Using MACE-MPA-0+D3(BJ) in MACE, I searched 11 crystals of space group P-4m2 for a Debye temperature of 410 K, within 10 K, one calculation at a time. Before choosing, it helps to look at the mean nearest-neighbour distance of the candidates, which earlier calculations have already supplied. The table below gathers them.

```
candidate      mean nearest-neighbour distance (Å)
LiInSe2                                      2.516
AlTlSb2                                      2.727
Al2GaInP4                                    2.391
GaIn3As2P2                                   2.534
SiSnC2                                       1.981
GaInSb2                                      2.707
InAlSb2                                      2.705
GaInAs2                                      2.528
GaAlP2                                       2.359
YAlN2                                        2.025
Hf4Ti2SiGeO16                                1.812
```

To pick the next candidate, I leaned on a pattern seen in earlier results for crystals of space group P-4m2: where the mean nearest-neighbour distance is larger, the Debye temperature is mostly lower. The first candidate is InAlSb2, and its Debye temperature comes out as 212 K. The value is too low, so the next candidate has a smaller mean nearest-neighbour distance: GaAlP2, at 2.359 Å, giving 440 K. A straight line through the last two results puts the target at a mean nearest-neighbour distance of about 2.405 Å. Of the remaining candidates, Al2GaInP4 comes nearest (2.391 Å), and it gives 405 K. That meets the target of 410 K, so this crystal is the one.